The aim is to find the biaxial strain in the (0001) plane at which the mean nearest-neighbour distance of Y (hcp) reaches 3.5334 Å, within 0.0003 Å. This is determined by calculations with PET-OMat-S in UPET 0.3.1. The set of admissible settings is restricted to -1.2, 0, +1.2 and +2.4 %.

At 0 %, the starting point, the calculation returns 3.5373 Å.

The target has been exceeded. A second point is needed to determine the direction, so a run at +2.4 % follows, giving 3.5328 Å.

The runs at 0 % and +2.4 % fall on opposite sides of the target. The next run, at +1.2 % between them, gives 3.5335 Å.

As this lies within the tolerance, the search terminates here.